Here I looked for the biaxial strain in the (110) plane that gives CoCu2 (I4/mmm) a density of 8.81 g/cm³, allowing a deviation of 0.01 g/cm³. All runs used MACE-MPA-0 in MACE. Since the calculations can only be done at -1, 0, +1 and +2 %, the question really comes down to which of these settings gets closest.

The first run, at +2 %, gives 8.77 g/cm³.

The current result is too low, and stretching a crystal usually lowers its density. Putting those two together, the next setting to try was +1 %. It gave 8.81 g/cm³. This result is within the tolerance, which ends the search.